## Finding a target ionisation energy among films that contain oxygen

The question is which of these 13 films that contain oxygen has an ionisation energy of 4.4 eV, within 0.2 eV. The ionisation energy is calculated with PBE+D3(BJ) in SIESTA, one candidate at a time. All geometries come from an earlier relaxation with PBE.

The band gap of each candidate is already known from earlier calculations:

| candidate | crystal structure | film | band gap (eV) |
|---|---|---|---|
| MgAlInO4(11-20) | R3m | 6.6 Å | 1.788 |
| SiGeO4(100) | P2_1 | 4.4 Å | 4.197 |
| MgZnO2(100) | Pmn2_1 | 8.3 Å | 2.245 |
| LaAgO2(11-20) | P6_3/mmc | 5.8 Å | 2.221 |
| LaLuO3(001) | Pnma | 5.8 Å | 3.207 |
| Mg3ZnO4(11-20) | R-3m | 6.0 Å | 1.461 |
| K4I2O(100) | I4/mmm | 8.0 Å | 1.134 |
| AlGaCu2O4(11-20) | P-3m1 | 4.4 Å | 0.933 |
| GeO2(100) | rutile | 4.5 Å | 2.445 |
| Mg2ZnCdO4(11-20) | R3m | 7.8 Å | 1.339 |
| SiGeN2O(010) | Cm | 7.5 Å | 1.391 |
| MgGeO3(001) | C2/c | 10.3 Å | 2.092 |
| Ga2O3(0001) | R-3c | 9.1 Å | 2.574 |

Among films that contain oxygen, a larger band gap has mostly gone with a higher ionisation energy in earlier results, so the next candidate is chosen accordingly.

1. First up is MgZnO2(100). Its ionisation energy comes out at 5.6 eV.
2. To bring the value down, the next candidate has a smaller band gap: Mg3ZnO4(11-20) (1.461 eV). The result is 4.5 eV.

The value is acceptably close to 4.4 eV, which makes this crystal the answer.